For Ba3SrNi4O8 (Imm2), the band gap is to be brought to 3.00 eV, within 0.01 eV, by choosing the strain along [001] under uniaxial stress. Calculations with HSE06 in VASP at different settings settle the question. The geometries were taken from an earlier relaxation with r2SCAN, a method different from the one used here. Calculations are available only at -1, -0.5, 0, +0.5 and +1 %, so the answer has to be chosen from among these settings.

We begin at 0 % and obtain 2.94 eV.

The result falls short of the target, and one run cannot tell us which way to go. A second run at +0.5 % gives 2.91 eV.

A linear estimate based on the last two runs gives about −1.00 %. The nearest possible setting, −1 %, yields 3.00 eV.

The result agrees with 3.00 eV to within the tolerance, and no further runs are needed.